Task: find the biaxial strain in the (10-10) plane at which the volume per atom of PtTe2 (CdI2 type) reached 23.71 Å³, within 0.06 Å³. Calculations were run with PBE+D3(BJ) in VASP 6.6.1. Settings available for the runs: -2, -1, 0, +1 and +2 %. Nothing in between could be run.

First run at 0 %: 24.16 Å³.

Result too high. Because stretching a crystal usually gives it more volume, the search moved to -2 %, which returned 23.55 Å³.

Since the target fell between the runs at -2 % and 0 %, a run at -1 % was made next. Result: 23.85 Å³.

The search stopped without success. Runs at the neighbouring settings -2 % and -1 % fell on either side of the target, 23.71 Å³, both outside the tolerance. -1 % was the closer, with 23.85 Å³. By linear interpolation the target corresponded to about -1.5 %.